Adjusting the share of Bi replaced by Sb to obtain a given volume per atom in CuBiS2 (Pnma)

This section describes how I searched for the share of Bi replaced by Sb at which the volume per atom of CuBiS2 (Pnma) equals 21.87 Å³ within 0.06 Å³, with calculations at the r2SCAN level in the unnamed plane-wave code. Only 0, 25, 50, 75 and 100 % can be used as settings.

Starting at 75 %, I obtain 21.20 Å³. Because the result is too low and a single point gives no direction, the next run was at 100 %. It yields 20.99 Å³. The last step went in the wrong direction, so I moved to the other side, to 25 %. It gives 21.70 Å³. A linear estimate from the last two points gives about 7 %, so I chose the nearest available setting, 0 %. This yields 22.00 Å³. The neighbouring settings 0 % and 25 % give results on either side of the target of 21.87 Å³, and no setting between them is available. Neither result lies within the tolerance. The closest is 0 %, with 22.00 Å³, and a straight line through both results meets the target near 11 %.